## Screening crystals that contain oxygen by their refractive index at 589 nm with excitons

Here we search 12 crystals that contain oxygen for one with a refractive index at 589 nm with excitons of 2.196, accepting a deviation of 0.020. The calculations, made one candidate at a time, use G0W0+BSE in VASP 6.6.1. The crystal structures used here had previously been relaxed with HSE06. For every candidate the mean atomic mass is already known, as listed in the following table.

```
candidate,structure,mean atomic mass (u)
Y2CdSiO6,R-3,41.4
Ca2HfTiO6,P4/mmm,40.3
Ba2ZrTiO6,P4mm,51.0
Sr2HfTiO6,I4/m,49.8
NbAlO4,C2/m,30.6
In2O3,R-3c,55.5
YBiO3,P-3m1,69.2
Ti3SiO8,P3m1,25.0
Y2O3,P-3m1,45.2
Na2BH4ClO4,P4/nmm,13.4
SrSnO3,Pnma,50.9
CdSiO3,R-3,37.7
```

Among crystals that contain oxygen, a higher mean atomic mass has mostly gone together with a higher refractive index at 589 nm with excitons in earlier results. This helps us decide which candidate to try next. The first candidate is Ba2ZrTiO6, with a calculated refractive index at 589 nm with excitons of 2.246. This is too high, so we next choose a crystal with a lower mean atomic mass: Sr2HfTiO6, whose mean atomic mass is 49.8 u. It gives 2.200. Its value matches the target of 2.196 within the tolerance, so this crystal is the one we sought.